We look for the strain along [0001] under uniaxial stress at which GeTe (R3m) has a density of 6.358 g/cm³ (to within 0.009 g/cm³), using PBEsol in VASP. Runs can be performed at -1.2, 0, +1.2 and +2.4 %, but not at any intermediate setting.

Our first run is at 0 % and gives 6.339 g/cm³.

The value we have is too low, and stretching a crystal usually lowers its density. This places the next run at -1.2 %, which returns 6.382 g/cm³. We close the search with 0 % as the best setting, at 6.339 g/cm³, though it is outside the tolerance. The target of 6.358 g/cm³ lies between the results for the neighbours -1.2 % and 0 %, and a straight line between them meets it at about -0.5 %.